This section searches 8 crystals that contain cadmium for one whose band gap equals 1.83 eV, allowing a deviation of 0.07 eV. Each candidate is calculated separately in the unnamed code with PBEsol. The formation energy of each candidate is known from earlier calculations and is listed in the following table.

```
candidate             formation energy (eV/atom)
CdAg2SnSe4 (I-42m)                         -0.29
MgCdPb2N4 (I-4)                             0.32
Ca3Zn2CdSe3S3 (P31m)                       -1.23
Al2CdAg5 (Pmm2)                            -0.09
Sr2CdWO6 (Pmmn)                            -2.39
KLuCdH6 (P3m1)                             -0.08
Zn3CdO4 (Pm-3m)                            -1.19
ZnCd3HgS5 (Cm)                             -0.58
```

Earlier results for crystals that contain cadmium show that those with a higher formation energy mostly have a smaller band gap. This tendency guides the choice of candidates here.

As the first candidate, Zn3CdO4 is calculated, yielding a band gap of 0.00 eV.

Since the result falls short of the target, the next candidate is chosen with a lower formation energy. This is Sr2CdWO6, with a formation energy of -2.39 eV/atom, and its calculation yields 2.93 eV.

Since the result exceeds the target, the next candidate is chosen with a higher formation energy. This is Ca3Zn2CdSe3S3, with a formation energy of -1.23 eV/atom, and its calculation yields 1.53 eV.

Judging from the results and the rule that guided the search, the wanted crystal should have a formation energy between -2.39 eV/atom and -1.23 eV/atom. Since no untried candidate falls in this range, the search stops at this point. In all, three runs were made. The closest was Ca3Zn2CdSe3S3, at 1.53 eV, compared with a target of 1.83 eV.